### Search among crystals that contain boron for a given maximum zone-centre phonon frequency without LO shift

Among 9 crystals that contain boron, a crystal with a maximum zone-centre phonon frequency without LO shift of 655.5 cm⁻¹, within 30.0 cm⁻¹, was sought. Candidates were calculated one after another with r2SCAN+D4 in the unnamed plane-wave code.

The volume per atom of each candidate was known from earlier calculations and is listed in the table below.

```
candidate  structure  volume per atom (Å³)
B2Te5           I4/m                  26.6
BN          wurtzite                   5.9
Al3BP4         P-43m                  18.0
B2PN           P-6m2                  13.3
Ga2BP3          Imm2                  16.9
CuBC4N4        P-43m                  15.5
SiBPN4            R3                  11.7
Al3BAs4        P-43m                  20.2
Al3BN4         P-43m                   9.2
```

Since earlier results for crystals that contain boron had mostly paired a larger volume per atom with a lower maximum zone-centre phonon frequency without LO shift, this relation was used to pick the next candidate. First, CuBC4N4 was calculated, giving 2320.0 cm⁻¹. This was too high, so a crystal with a larger volume per atom came next: B2Te5, with 26.6 Å³. It gave 637.5 cm⁻¹. With this result, the crystal that had been sought was found after two runs.